### Selecting a crystal with a target band gap from crystals that contain beryllium

The question addressed here is which of 8 crystals that contain beryllium has a band gap of 3.474 eV, within 0.300 eV. The band gap is calculated with PBE0 in VASP 6.6.1 for one candidate at a time. The calculations start from crystal structures that had already been relaxed with PBE. The search can draw on the mean atomic mass, known for every candidate and set out in the table below.

| candidate | mean atomic mass (u) |
|---|---|
| BeS (wurtzite) | 21 |
| BeCd2Se2S (I-4m2) | 71 |
| BeO (zinc blende) | 13 |
| BeO (wurtzite) | 13 |
| BeO (P4_2/mnm) | 13 |
| BeO (rock salt) | 13 |
| BeTe (wurtzite) | 68 |
| BeSe (wurtzite) | 44 |

Previous results for crystals that contain beryllium suggest an opposing trend: where the mean atomic mass is higher, the band gap is mostly smaller, and the search draws on this.

Starting with BeO (zinc blende), the calculation gives a band gap of 9.386 eV.

The result lies above the target, so the next candidate should have a higher mean atomic mass. This is BeTe, whose mean atomic mass is 68 u, and it yields 3.616 eV.

This crystal is therefore the one that was sought, and the search ends here.